Among 14 crystals that contain selenium, one with a maximum zone-centre phonon frequency without LO shift of 319 cm⁻¹, within 9 cm⁻¹, is sought. The maximum zone-centre phonon frequency without LO shift is calculated for one candidate at a time at the PET-MAD-S 1.6+D3(BJ) level with UPET. The volume per atom of each candidate, as known from earlier calculations, is listed in the following table.

| candidate | volume per atom (Å³) |
|---|---|
| Zn5Hg2Te6Se (Imm2) | 28.82 |
| AlGaAg2Se4 (I-4) | 24.27 |
| Cu2WSe2S2 (Cmm2) | 22.66 |
| Zn2CdHgSe4 (R3m) | 25.45 |
| TiSn3Se2S6 (Cm) | 23.13 |
| Cu2WSe2S2 (Fmm2) | 22.22 |
| SnSeS (C2/m) | 24.63 |
| W2Mo2Se3S5 (P3m1) | 18.86 |
| HfSnSe2S2 (P-3m1) | 24.07 |
| In4TeSe2S (P3m1) | 29.84 |
| GaInTeSe (P-6m2) | 29.73 |
| TiPt2Se4S2 (Cm) | 20.83 |
| ZnCd4Te3Se2 (R3m) | 30.68 |
| Bi2Sb2Te5Se (R3m) | 32.79 |

Candidates are selected on the basis that, for crystals that contain selenium, earlier results mostly link a larger volume per atom with a lower maximum zone-centre phonon frequency without LO shift. Zn2CdHgSe4 is calculated first and gives 230 cm⁻¹. The value falls short of the target, so a candidate with a smaller volume per atom is chosen. For Cu2WSe2S2 (Fmm2) (22.22 Å³), 436 cm⁻¹ is obtained. A straight line through the last two results places the target at a volume per atom of about 24.05 Å³. Of the remaining candidates, HfSnSe2S2 (24.07 Å³) lies closest and gives 359 cm⁻¹. From a straight line through the two most recent results, a volume per atom of about 25.03 Å³ is expected to meet the target. SnSeS (24.63 Å³) comes closest among those left and gives 317 cm⁻¹. SnSeS gives 317 cm⁻¹ and thus meets the target, so no further candidates are calculated after four runs.